Target: an effective electron mass of 0.479 mₑ, within 0.030 mₑ, for one of 13 crystals of space group P2_1/m. Calculations are done one at a time with PBEsol in VASP.

Each candidate already has a calculated band gap. These are:

```
candidate   band gap (eV)
Ag2CO3                0.5
Ag3SnP7               0.4
MgZnCdO3              1.0
Li2CO3                4.9
PbSO3                 3.3
GaBiS3                1.2
Li2SiSnCO7            3.3
CsAsH2O4              3.9
Rb2AgPO4              2.1
Sc3BN4                0.4
HfTiS4                0.5
HfGe2N4               1.8
LuTa3O9               3.4
```

Among crystals of space group P2_1/m, a larger band gap mostly goes with a larger effective electron mass, according to earlier results. The choice follows this. First candidate: Li2CO3, with an effective electron mass of 1.615 mₑ. The result is above target. Next comes Ag3SnP7, whose band gap is smaller at 0.4 eV, and it gives 0.309 mₑ. Linear estimate: target at a band gap near 1.0 eV. Of the remaining candidates, MgZnCdO3 at 1.0 eV comes closest. Result: 0.196 mₑ. The rule of thumb fails for MgZnCdO3: its result lies further off. The band gap is only a rough guide. To bring the value up, Rb2AgPO4 is chosen (band gap 2.1 eV, larger). Result: 0.459 mₑ. This is the crystal that was looked for, so the search stops here.